## Tuning the lattice parameter c of TiWO5 (Pm) by pressure

At what pressure is the lattice parameter c of TiWO5 (Pm) equal to 7.3828 Å, within 0.0090 Å? We answer with PET-OMat-S runs in UPET. The available settings are limited to 0, 2.5, 5 and 7.5 GPa.

The first run, at 0 GPa, gives 7.4479 Å.

With the value too high and given that pressure usually shortens the lattice parameters, the search moves to 5 GPa. Result: 7.3242 Å.

The last two runs, joined by a straight line, meet the target at about 2.6 GPa. At 2.5 GPa, the nearest setting, the result is 7.3829 Å.

This is within the tolerance, and the search stops here, after three runs.

For reference, all runs of this exercise are tabulated below in the order performed.

| pressure (GPa) | c (Å) |
|---|---|
| 0 | 7.4479 |
| 5 | 7.3242 |
| 2.5 | 7.3829 |